Which of 9 films with (110) faces has an ionisation energy of 4.50 eV, within 0.20 eV? We calculate the ionisation energy one candidate at a time with r2SCAN in VASP.

For each candidate, the mean nearest-neighbour distance is already known from earlier calculations:

| candidate | crystal structure | film | mean nearest-neighbour distance (Å) |
|---|---|---|---|
| ZnF2(110) | rutile | 10.2 Å | 1.98 |
| SiO2(110) | I-42d | 10.6 Å | 1.59 |
| InN(110) | zinc blende | 8.9 Å | 2.12 |
| BeSiAs2(110) | I-42d | 11.3 Å | 2.26 |
| NaNO2(110) | Imm2 | 6.1 Å | 1.54 |
| LuPO4(110) | I4_1/amd | 7.2 Å | 1.66 |
| BAs(110) | zinc blende | 8.4 Å | 2.04 |
| ScInN2(110) | P4/mmm | 9.1 Å | 2.23 |
| SrTe(110) | – | 9 Å, Sr at the surface | 3.25 |

Among films with (110) faces, a larger mean nearest-neighbour distance mostly goes with a lower ionisation energy, according to earlier results. The search uses this to pick candidates.

Our first calculation, for BeSiAs2(110), yields an ionisation energy of 5.44 eV. To bring the value down, we take SrTe(110), a crystal with a larger mean nearest-neighbour distance of 3.25 Å. The result is 4.37 eV. The result identifies this crystal as the one sought, which completes the search.